# A worked search: Debye temperature across crystals of three elements

We have 14 crystals of three elements and want one whose Debye temperature is 290.2 K, give or take 10.0 K. The Debye temperature is calculated with SevenNet at the SevenNet-0 level, one crystal at a time.

We can make use of the mean atomic mass, which is known for every candidate and given in this table.

```
candidate  structure  mean atomic mass (u)
Nb5VNi2        P-4m2                 79.11
Co2Ru3Mo3        R32                 88.62
LaNbSe4         C2/c                 91.28
ZnCd2O3        P-6m2                 56.37
ScIn3O6           R3                 48.54
ZnCdO2           R3m                 52.45
VSn3O8          Immm                 44.59
Al7Sb2P5         R3m                 41.95
WSiGe           I4mm                 94.85
Zn4S3O         P-43m                 46.71
Cu5Pb2O6       P-31m                 63.70
NiPtSi         I-4m2                 93.95
AlW2Mo3           Pm                113.75
ZrCoO3           R3c                 39.63
```

Earlier results for crystals of three elements show that those with a higher mean atomic mass mostly have a lower Debye temperature. We use this to guide our choice.

1. First, ZnCd2O3: the calculation gives 270.9 K.
2. That falls short of the target, so we choose a candidate with a lower mean atomic mass, namely ZnCdO2 at 52.45 u. The calculation gives 285.4 K.

That falls within the tolerance, so the search among the crystals is complete.